This entry searches 12 crystals that contain arsenic for one with a minimum direct gap of 1.67 eV, within 0.09 eV. Each candidate is calculated in turn with B3PW91 in PySCF 2.15.1. Before these calculations, all structures had been relaxed with PBE. To guide the choice, the mean atomic mass is known for all candidates:

```
candidate      structure  mean atomic mass (u)
BAs          zinc blende                  42.9
Al3SbAs2            P3m1                  58.8
InAs            wurtzite                  94.9
Al2AsP              P3m1                  40.0
LiZnAs      half-Heusler                  49.1
Al4SbAsP2          P-42m                  45.8
Ga2AsP              P3m1                  61.3
Al2AsP             P-4m2                  40.0
In2AsP             P-4m2                  83.9
AlInAs2            P-4m2                  72.9
Al2GaSb2As          P3m1                  73.7
GaAs         zinc blende                  72.3
```

In earlier results for crystals that contain arsenic, the ones with a higher mean atomic mass mostly had a smaller minimum direct gap. This serves as a guide for the search.

The search starts with In2AsP, which gives 0.82 eV. Since the result is below the target, a crystal with a lower mean atomic mass comes next. GaAs, at 72.3 u, gives 1.14 eV. A linear estimate based on the last two results gives a mean atomic mass of about 53.1 u. Since LiZnAs is nearest among those left, at 49.1 u, it is calculated next and gives 1.56 eV. The last two results, joined by a straight line, suggest a mean atomic mass of about 43.0 u. Next is therefore BAs, at 42.9 u, the nearest remaining candidate, giving 4.56 eV. From a straight line through the last two points, the target corresponds to a mean atomic mass of roughly 48.9 u. Among the remaining crystals, Al4SbAsP2 with 45.8 u comes closest. It gives 1.70 eV. This crystal is within the tolerance, and the search is complete.